The question considered here is which of 8 crystals of four elements reaches an effective electron mass of 0.55 mₑ to within 0.04 mₑ. Calculations in VASP with rVV10 address it, candidate by candidate.

Previous calculations have established the minimum direct gap of each candidate. The table below presents these values.

| candidate | minimum direct gap (eV) |
|---|---|
| GeBiSbTe4 (R-3m) | 0.38 |
| GeBiSb3S7 (P3m1) | 0.43 |
| WMo3Te4Se4 (Imm2) | 0.93 |
| HfGe3Sn2O9 (P4mm) | 2.11 |
| AlB2AsN2 (Cm) | 1.41 |
| H4CSN2 (Pmc2_1) | 3.14 |
| H4CSN2 (P2_12_12) | 3.47 |
| Al2In2BN5 (R3m) | 0.58 |

In selecting candidates, use is made of the observation, based on earlier results for crystals of four elements, that a larger minimum direct gap is mostly associated with a larger effective electron mass. The search begins with GeBiSbTe4, for which the calculation gives 0.10 mₑ. To raise the result, a candidate with a larger minimum direct gap is selected, namely AlB2AsN2 (1.41 eV). It yields 0.48 mₑ. Since the result falls short of the target, the next candidate is chosen with a larger minimum direct gap. This is HfGe3Sn2O9, with a minimum direct gap of 2.11 eV, and its calculation yields 0.52 mₑ. This crystal is therefore the one that was sought, and the search ends after three runs.